The task in this entry is to find, among 10 crystals of three elements, one whose effective electron mass is 0.453 mₑ within 0.030 mₑ. Each candidate is calculated separately with r2SCAN in VASP.

From earlier calculations, the candidates have the band gaps shown here.

```json
[
  {"candidate": "MgVS2", "structure": "C2/m", "band gap (eV)": 1.2},
  {"candidate": "Ca4CBr4", "structure": "I4/mmm", "band gap (eV)": 0.5},
  {"candidate": "SrMgO2", "structure": "Pnma", "band gap (eV)": 4.4},
  {"candidate": "Ca2SO", "structure": "Pmma", "band gap (eV)": 1.4},
  {"candidate": "MgGeSb2", "structure": "Pna2_1", "band gap (eV)": 0.6},
  {"candidate": "Y3AlO6", "structure": "R-3", "band gap (eV)": 5.1},
  {"candidate": "GeSnO4", "structure": "Pc", "band gap (eV)": 3.2},
  {"candidate": "K2NaSb", "structure": "P6_3mc", "band gap (eV)": 0.7},
  {"candidate": "Tl2SeBr6", "structure": "Fm-3m", "band gap (eV)": 1.9},
  {"candidate": "Al5In3P8", "structure": "P3m1", "band gap (eV)": 1.6}
]
```

Earlier results for crystals of three elements show that those with a larger band gap mostly have a larger effective electron mass, and I use this to guide the choice. A first calculation, for Tl2SeBr6, gives an effective electron mass of 0.363 mₑ. That is too low, so I turn to a crystal with a larger band gap: GeSnO4, whose band gap is 3.2 eV. It gives 0.462 mₑ. So this is the crystal the search was meant to find.